## GeN2 (Pa-3): lattice parameter a as a function of pressure

For GeN2 (Pa-3), the pressure was sought at which the lattice parameter a equalled 4.6501 Å to within 0.0050 Å. The lattice parameter a was calculated with r2SCAN using the unnamed plane-wave code. No settings other than 0, 5, 10, 15 and 20 GPa could be used for the runs.

The first run, at 0 GPa, gave 4.6783 Å. The current value was too high, and because pressure usually shortens the lattice parameters, the search turned to the side this implied. At 5 GPa the result was 4.6511 Å. As this was within the tolerance, the search stopped at that point.